This exercise looks for a Young's modulus of 156 GPa, within 9 GPa, among 11 crystals that contain niobium. Candidates are run one after the other with PET-MAD-S 1.6 in UPET.

Previous calculations provide the formation energy of each candidate. The table lists them.

| candidate | formation energy (eV/atom) |
|---|---|
| TaNb3As2N2 (Cm) | -0.8251 |
| NbCu2Ir (P4/mmm) | -0.0622 |
| Zr3Nb5Si8 (Pm) | -0.7839 |
| Hf2TaNbC4 (P4/mmm) | -0.9243 |
| TiNbSi2 (R-3m) | -0.3918 |
| TaNbSi2 (P4/mmm) | -0.1644 |
| TaNb3N5 (Cm) | -1.2694 |
| TaNbTeC (Imm2) | -0.0834 |
| NbMo2 (Fmmm) | -0.0439 |
| Nb3Mo2N5 (R-3m) | -0.7343 |
| NbWC (R3m) | -0.2958 |

The search is guided by earlier results for crystals that contain niobium: where the formation energy is higher, the Young's modulus is mostly lower.

The first candidate is NbCu2Ir. Its Young's modulus comes out as 126 GPa. This is too low, so the next candidate has a lower formation energy: TaNbSi2, with -0.1644 eV/atom. It gives 152 GPa. This is the crystal the search was looking for.